Selecting a crystal by effective electron mass among crystals of space group P-1

Here, 9 crystals of space group P-1 are candidates, and the task is to find one whose effective electron mass is 1.153 mₑ, within 0.070 mₑ. Effective electron mass is calculated for each in turn with PBE+D3(BJ) in GPAW 26.7.0.

For the candidates, earlier calculations provide the band gap listed here.

| candidate | band gap (eV) |
|---|---|
| BiPF10 | 1.98 |
| RbBH8O7 | 3.89 |
| AsPF10 | 4.05 |
| In2SeS | 0.71 |
| Sn3Se4S2 | 0.58 |
| NbSe2Br2 | 0.83 |
| Re3Te2Se2Br | 0.61 |
| SbPF10 | 4.16 |
| V2O5 | 1.81 |

Earlier results for crystals of space group P-1 show that those with a larger band gap mostly have a larger effective electron mass, and this guides the choice. Starting with In2SeS, the effective electron mass comes out as 0.248 mₑ. BiPF10 follows, as its band gap of 1.98 eV is larger and the last result was too low. The result is 1.694 mₑ. Using a straight line through the last two results, the target band gap is about 1.50 eV. Among the remaining candidates V2O5 is closest, at 1.81 eV, and yields 2.875 mₑ. The result for V2O5 moved away from the target, against the rule of thumb, so band gap is not all that counts. The search goes on. Since the result is too high, NbSe2Br2 is chosen for its smaller band gap (0.83 eV). It gives 1.198 mₑ. With the target of 1.153 mₑ met within the tolerance, this crystal is the one that was looked for.